### Share of S replaced by Te as a control parameter for the lattice parameter b of W2MoSe3S3 (single layer)

The aim was to identify the share of S replaced by Te at which W2MoSe3S3 (single layer) has a lattice parameter b of 17.149 Å, within 0.040 Å. To this end, PBEsol calculations were carried out with VASP. Only the settings 0, 33.3, 66.7 and 100 % could be sampled in the calculations.

A value of 16.894 Å resulted from the initial run at 33.3 %. The value was too low. To establish the direction of the change, a further run was carried out at 0 %, which gave 16.642 Å.

A linear estimate based on the last two results places the target near 67 %. The closest available setting is 66.7 %, at which 17.154 Å was obtained. The target of 17.149 Å is thus met within the tolerance, and the search was concluded after three runs.